We ask at which biaxial strain in the (11-20) plane the minimum direct gap of SiO2 (P6_222) reaches 6.405 eV, within 0.010 eV, and answer this with r2SCAN calculations in VASP. Calculations are available only at the following settings: -2, -1, 0, +1 and +2 %.

The search opens with a run at 0 %, which gives 6.484 eV.

Being above the target, this result calls for a second run to fix the direction. At +1 %, the value is 6.407 eV. With the result now inside the tolerance, the search ends. It required two runs in all.